The task is to bring the change in volume per atom of CoNiRuSi6 (I4mm) to -1.582 %, within 0.100 %, by changing the pressure. Each run is a PBEsol calculation in GPAW. The available settings are 1.5, 3, 4.5 and 6 GPa. Runs at any other setting are not possible.

At 6 GPa, the first run gives -3.100 %. The first run used the setting at one end of the range, and its result was too low. Only settings on one side remain. The next run uses 4.5 GPa and gives -2.369 %. The linear estimate from the last two runs is about 2.9 GPa. The closest setting we can use is 3 GPa. There the result is -1.606 %. The result lies within the tolerance of the target value. We stop.